The task is to find, among 10 crystals of space group Cmme, one with a density of states near the Fermi level of 0.117 states/eV per atom, within 0.020 states/eV per atom. Candidates are calculated one after another with r2SCAN in GPAW.

From earlier calculations we already know the mean nearest-neighbour distance of every candidate, as the following table shows.

\begin{tabular}{lr}
\hline
candidate & mean nearest-neighbour distance (Å) \\
\hline
TaW & 2.740 \\
InAuO & 2.142 \\
TiMo & 2.671 \\
W2Mo & 2.734 \\
AgMo & 2.687 \\
NbMo & 2.729 \\
Zn3AsP & 2.459 \\
Al2CuRu & 2.543 \\
WMo & 2.735 \\
NbW & 2.748 \\
\hline
\end{tabular}

Earlier results for crystals of space group Cmme show that those with a larger mean nearest-neighbour distance mostly have a higher density of states near the Fermi level, and we use this to guide the choice.

The first candidate is W2Mo, and its density of states near the Fermi level comes out as 0.467 states/eV per atom. This is too high, so we move to a crystal with a smaller mean nearest-neighbour distance: Zn3AsP, with 2.459 Å. It gives 0.124 states/eV per atom. This matches the target of 0.117 states/eV per atom within the tolerance, so this crystal is the one we were looking for, found after two runs.